**Screening crystals of four elements by volume per atom**

We searched 12 crystals of four elements for a volume per atom of 11.2 Å³ within 0.7 Å³, running PET-OMat-S in UPET on one candidate at a time.

For guidance, the mean atomic mass was already available for every candidate, as listed.

| candidate | mean atomic mass (u) |
|---|---|
| MnFeNi4Pd2 (P4/mmm) | 70 |
| Cd2BiAsS6 (P-31m) | 70 |
| LaNi2SnPb (I4mm) | 116 |
| BaMnBiAs (I4/mmm) | 119 |
| GdZnHgPt (F-43m) | 155 |
| YSc4Al2N7 (Cm) | 30 |
| Ti6FeTeS (P-6) | 56 |
| Li2NbBiS6 (R-3) | 51 |
| Cs2SnI4Cl2 (I4/mmm) | 107 |
| Sr2Au3PdGe4 (C222) | 116 |
| YScIn2N4 (I-4m2) | 52 |
| TaCu3Se3S (R3m) | 80 |

Among crystals of four elements, earlier results had shown that the volume per atom was mostly larger where the mean atomic mass was higher. We used this to pick candidates.

The volume per atom of Ti6FeTeS, the first candidate, was 16.0 Å³. Since the result was too high, we chose YSc4Al2N7, with a lower mean atomic mass of 30 u. It gave 11.4 Å³. It met the target of 11.2 Å³, so no further crystals were examined.